**Identification of a crystal with a given band gap among crystals that contain nitrogen**

The question is which of 13 crystals that contain nitrogen has a band gap of 2.75 eV, within 0.10 eV. The band gap is calculated for one candidate at a time with RPBE in GPAW 26.7.0. The crystal structures had previously been relaxed with PBE.

The following table lists the candidates together with the mean atomic mass of each, already known.

```json
[
  {"candidate": "Ti3Mo5CN7", "structure": "Cm", "mean atomic mass (u)": 46},
  {"candidate": "Y2ScInN4", "structure": "Pmmm", "mean atomic mass (u)": 49},
  {"candidate": "AlGa5N6", "structure": "P31m", "mean atomic mass (u)": 38},
  {"candidate": "Ga6As4PN", "structure": "Cm", "mean atomic mass (u)": 64},
  {"candidate": "TaRu3N4", "structure": "P-3m1", "mean atomic mass (u)": 68},
  {"candidate": "LiPbN", "structure": "P4_2/mmc", "mean atomic mass (u)": 76},
  {"candidate": "GaAlN2", "structure": "P-4m2", "mean atomic mass (u)": 31},
  {"candidate": "GaAlN2", "structure": "R-3m", "mean atomic mass (u)": 31},
  {"candidate": "ZrMo2N3", "structure": "P-3m1", "mean atomic mass (u)": 54},
  {"candidate": "Zr3Ge3N8", "structure": "R3", "mean atomic mass (u)": 43},
  {"candidate": "InN", "structure": "wurtzite", "mean atomic mass (u)": 64},
  {"candidate": "HfSiGe2N4O2", "structure": "P1", "mean atomic mass (u)": 44},
  {"candidate": "Ta3Al3N8", "structure": "R-3m", "mean atomic mass (u)": 53}
]
```

For crystals that contain nitrogen, previous calculations indicate that the band gap is mostly smaller where the mean atomic mass is higher. The candidates are selected on this basis. The search begins with Ta3Al3N8. Its band gap is 1.40 eV. Since the value is too low, the search moves to a lower mean atomic mass and takes AlGa5N6 (38 u), which yields 2.22 eV. Being below the target, the result points to a crystal with a lower mean atomic mass. For GaAlN2 (P-4m2), with 31 u, the calculation gives 2.74 eV. The crystal sought has thereby been found, after three runs in total.